## Picking a crystal by band gap among crystals of space group R3

Using GPAW 26.7.0 with r2SCAN, candidates from 12 crystals of space group R3 are calculated one by one until the band gap matches 4.94 eV within 0.20 eV. Before these calculations, the structures had been relaxed with another method, PBE. Each candidate's mean atomic mass is given below. It does not need to be calculated:

| candidate | mean atomic mass (u) |
|---|---|
| Cd2GeSnO6 | 51 |
| CaSc2ZrO6 | 32 |
| AlGa3O6 | 33 |
| ScGa2InO6 | 40 |
| Co3PtSi4 | 61 |
| Ga5InN6 | 46 |
| Li2NbSbO6 | 32 |
| MgHfZnSiO6 | 39 |
| KLiTa2O6 | 50 |
| Ga3InO6 | 42 |
| InB2P3 | 38 |
| Sc3AlO6 | 26 |

In earlier results for crystals of space group R3, crystals with a higher mean atomic mass mostly show a smaller band gap. That is the rule used here to select candidates.

The first candidate is Co3PtSi4, with a band gap of 0.00 eV.

The result is too low, so the search moves to a lower mean atomic mass. For CaSc2ZrO6, with 32 u, the value is 4.85 eV.

Here the search ends, since this is the crystal we wanted.